Using PBE in GPAW, I searched for the biaxial strain in the (001) plane at which ZnCd4Te5 (Imm2) has a density of 5.702 g/cm³, to within 0.007 g/cm³. The available runs cover -3, -2, -1 and 0 % and nothing in between.

I start at 0 % and get 5.556 g/cm³.

At this point the value was too low, and it is known that stretching a crystal usually lowers its density. Following that, I tried −2 %, which gave 5.647 g/cm³.

Drawing a straight line through the last two results puts the target at about −3.2 %. At −3 %, the nearest setting I can use, the result is 5.697 g/cm³.

That is close enough, so no further runs were needed.